# On the dependence of the mean nearest-neighbour distance of Mn3GaN (Pm-3m) on biaxial strain in the (001) plane

This section determines the biaxial strain in the (001) plane at which Mn3GaN (Pm-3m) attains a mean nearest-neighbour distance of 2.034 Å, within 0.001 Å, using PET-OMat-S calculations carried out in UPET 0.3.1. Calculations are available at -0.8, 0, +0.8 and +1.6 % and at no other settings.

Starting at 0 % gives a value of 2.045 Å. It is known that stretching a crystal usually moves its atoms apart. Given a value that is too high, the search turns to -0.8 %, where the result is 2.034 Å. That is close enough to the target of 2.034 Å, so no further run is needed.